Using Quantum ESPRESSO with PBE, we search for the strain along [100] under uniaxial stress at which the uniaxial stress of SiO2 (rutile) equals 4.454 GPa within 0.500 GPa. Calculations are possible at -1.6, -0.8, +0.8 and +1.6 %, but not at any setting in between.

At -1.6 %, the first calculation gives -4.965 GPa. At this stage the value is too low. We know that more stretching needs more tensile stress, so we move to +0.8 % and obtain 2.356 GPa. A straight line through the last two runs reaches the target at about +1.49 %. The nearest available setting is +1.6 %, which gives 4.662 GPa. This is within the tolerance, so the search stops here.